Calculations with r2SCAN in VASP 6.6.1 were used to find the share of Te replaced by Se giving BiSbTe3 (single layer) a lattice parameter a of 4.258 Å, within 0.010 Å. Only the settings 0, 33.3, 50, 83.3 and 100 % were available for the runs.

The run at 83.3 % came first and gave 4.138 Å. The value was too low. With only one run, the direction was unknown, so a second run followed at 100 %, giving 4.095 Å. A straight line through the last two runs reached the target at about 37 %. The nearest setting available, 33.3 %, gave 4.264 Å. The result fell within the tolerance, and no further runs were needed.